## Selection by effective electron mass among crystals that contain zinc

The task is to find which of 11 crystals that contain zinc has an effective electron mass of 0.06 mₑ, within 0.01 mₑ. The effective electron mass is calculated for one candidate at a time with PBEsol in GPAW 26.7.0. The candidates and their band gap, as obtained in earlier calculations, are as follows.

| candidate | structure | band gap (eV) |
|---|---|---|
| MgZn3Te2Se2 | P3m1 | 0.7 |
| MgZn7Se2S6 | P3m1 | 1.5 |
| ZnCdSiO4 | Imma | 1.1 |
| ZnCd2Br4F2 | P4/mmm | 1.3 |
| MgZn3Hg2Se6 | Cc | 0.5 |
| MgZn2CdSe2S2 | Cm | 1.6 |
| ZnCd5Te6 | P31m | 0.8 |
| MgZn2CdSe2S2 | P2 | 1.5 |
| Zn2HgTe3 | P3m1 | 0.3 |
| Zn4S3O | Cm | 0.7 |
| LaZn2SbO6 | R-3 | 2.8 |

Among crystals that contain zinc, a larger band gap has in earlier results mostly gone with a larger effective electron mass, and the selection is made accordingly.

First, MgZn2CdSe2S2 (P2) was calculated, giving 0.14 mₑ. The result exceeds the target. The next candidate is therefore ZnCdSiO4, whose band gap is smaller at 1.1 eV. Its result was 0.25 mₑ. The result for ZnCdSiO4 moved away from the target, contrary to the rule of thumb. The band gap is evidently not the sole factor. The search continues. As the value is too high, the search moved to a smaller band gap, choosing Zn2HgTe3 (0.3 eV). The calculation gave 0.03 mₑ. A linear estimate from the last two results placed the target at a band gap of about 0.4 eV. The nearest candidate left was MgZn3Hg2Se6 (0.5 eV), which gave 0.06 mₑ. This identifies the crystal in question, and no further candidates were examined.